The question is at which biaxial strain in the (100) plane the minimum optical phonon frequency of NbAs (I4_1md) comes to 142.58 cm⁻¹ to within 0.30 cm⁻¹. It is answered by calculations with SOGGA11 in VASP. No setting other than -2.4, -1.2, 0, +1.2 and +2.4 % can be used in the runs.

Starting at 0 %, the calculation yields 140.38 cm⁻¹. This is too low. As the direction is not yet known, a second run is made at -1.2 %, giving 141.67 cm⁻¹. On a linear estimate the target lies at about -2.0 %. Of the settings available, -2.4 % is nearest. It gives 142.47 cm⁻¹. That lies within the tolerance, and no further runs are needed.